## Adjusting pressure to reach a specified volume per atom in GaSb3As4 (P3m1)

The aim is to find the pressure at which GaSb3As4 (P3m1) has a volume per atom of 28.774 Å³, within 0.100 Å³. Each run is a PBEsol calculation in VASP 6.6.1. The available settings are 0, 1, 2 and 3 GPa, and runs at any other setting are not possible.

The search begins at 3 GPa, which gives 26.629 Å³. The result so far is too low, and pressure lowers the volume per atom. This points to 2 GPa. Result: 27.140 Å³. The direction was right, but the step was too short. Continuing to 1 GPa gives 27.787 Å³. A straight line through the last two runs reaches the target at about -0.5 GPa. The nearest available setting is 0 GPa, which gives 28.722 Å³. At 0 GPa, the result is 28.722 Å³, which meets the target of 28.774 Å³. This took four runs.